Among 15 crystals of space group Cm, a crystal with a volume per atom of 32.128 Å³, within 0.800 Å³, is sought. Candidates are calculated one after another with PBEsol, using VASP.

The following table lists the candidates with their previously known mean atomic mass.

```
candidate     mean atomic mass (u)
Cd3Te2Se                     111.9
Co8Si7Ge                      46.3
Be5HgTe6                      84.3
Ta2NbSbO10                    52.6
NbAl2SbO8                     33.1
CsK3Se6                       72.4
HfCd2SnO6                     61.8
LiCrSeS                       42.5
Zn3HgTe4                     113.4
Zr2HfTiO8                     44.7
Si8Ge5C3                      39.0
Al3Ga3As5P                    58.0
Hf2TaNb2CN4                   79.2
AlGa3GeSb2Te                  85.0
Ta3VO10                       53.8
```

The choice of the next candidate is guided by earlier results for crystals of space group Cm, in which a higher mean atomic mass is mostly accompanied by a larger volume per atom.

The first crystal taken up is Si8Ge5C3, and its volume per atom is found to be 16.771 Å³. Because the result lies below the target, the choice falls on a crystal with a higher mean atomic mass, namely AlGa3GeSb2Te (85.0 u). The calculated value is 27.598 Å³. From the last two results, a straight line gives a mean atomic mass of about 104.2 u as the estimate for the target. The candidate closest to it among those remaining is Cd3Te2Se (111.9 u), for which the calculation gives 32.107 Å³. This satisfies the tolerance, so the crystal is the one sought. The search required three runs in total.